Among 14 films with (11-20) faces that contain oxygen, we look for an electron affinity of 3.5 eV, within 0.1 eV. Calculations with PBEsol in ABINIT 10.8.3 test the candidates one after another. Below is the band gap of each candidate, taken from earlier calculations.

```
candidate,crystal structure,film,band gap (eV)
ZnCdO2(11-20),–,"8 Å, Cd at the surface",0.7
ZnHgO2(11-20),P3m1,5.0 Å,1.5
Li2NbBiO6(11-20),R-3,5.2 Å,1.1
LiNbO3(11-20),R3c,5.1 Å,3.6
AlGaO3(11-20),R3c,9.8 Å,2.3
Zn5Cd3Sn2O10(11-20),–,"8 Å, Sn at the surface",1.4
Mg2Zn5Cd3O10(11-20),–,"8 Å, Mg at the surface",1.1
InGaZnO4(11-20),R3m,8.3 Å,1.4
TaAgO3(11-20),R-3c,10.9 Å,1.9
Sc2TeSeO(11-20),R3m,5.5 Å,1.3
Al2O3(11-20),R-3,4.8 Å,3.5
LiAlO2(11-20),R-3m,4.2 Å,2.5
Zn5Cd3Hg2O10(11-20),–,"8 Å, Hg at the surface",1.0
LuYO3(11-20),P3m1,7.2 Å,2.7
```

The choice is guided by earlier results. In films with (11-20) faces that contain oxygen, a larger band gap mostly comes with a smaller electron affinity.

For ZnCdO2(11-20), the first candidate, the calculation gives 5.1 eV. Too high. We move to a larger band gap and pick TaAgO3(11-20) (1.9 eV). The result is 3.8 eV. The linear estimate is a band gap of about 2.2 eV. Nearest among the rest is AlGaO3(11-20), with 2.3 eV. Its result is 4.8 eV. For AlGaO3(11-20), the value went the wrong way. So band gap alone does not decide the result. We continue. Since the value is too high, we choose Al2O3(11-20), with a larger band gap of 3.5 eV. The calculation gives 3.5 eV. This is within the tolerance. It is the crystal we were looking for.